This search goes through 11 crystals of space group Pm-3m, one at a time, until one shows a minimum direct gap of 3.25 eV within 0.10 eV. Method: G0W0@PBEsol in VASP. Structures were relaxed beforehand with PBEsol.

The table gives the mean atomic mass of each candidate, known in advance.

| candidate | mean atomic mass (u) |
|---|---|
| K3IO | 52.04 |
| Sr4SeS3 | 65.70 |
| Mg3ZnO4 | 25.29 |
| Ca3BiCl3 | 62.22 |
| Na4Br3Cl | 45.89 |
| Ca3AsCl3 | 43.07 |
| ScIn3N4 | 55.68 |
| Ca3PCl3 | 36.79 |
| GaAl3N4 | 25.84 |
| Na3ClO | 24.08 |
| Mg3CdO4 | 31.17 |

For crystals of space group Pm-3m, earlier calculations found a smaller minimum direct gap mostly where the mean atomic mass is higher. The next candidate is picked on that basis.

1. The first candidate is K3IO. Its minimum direct gap comes out as 2.32 eV.
2. Since the value is too low, Ca3AsCl3 is tried next for its lower mean atomic mass of 43.07 u. It gives 3.31 eV.

The search ends here, with this crystal as the answer.